# Finding the pressure that gives CaCrO4 (I4_1/amd) a chosen mean nearest-neighbour distance

Calculations with PET-OMAD-S in UPET 0.3.1 are used to find the pressure at which the mean nearest-neighbour distance of CaCrO4 (I4_1/amd) comes to 1.7533 Å, within 0.0020 Å. Calculations can be run only at the settings 0, 2.5, 5 and 10 GPa, so the answer has to be taken from among these values.

The result of the first run, at 0 GPa, is 1.7634 Å. Here the value is too high, and pressure usually brings the atoms closer together. This points to 5 GPa as the next setting, which yields 1.7445 Å. Following a straight line through the last two runs, the target lies near 2.7 GPa. The next run uses 2.5 GPa, the nearest setting, and gives 1.7532 Å. The target, 1.7533 Å, is reached within the tolerance, so the search ends.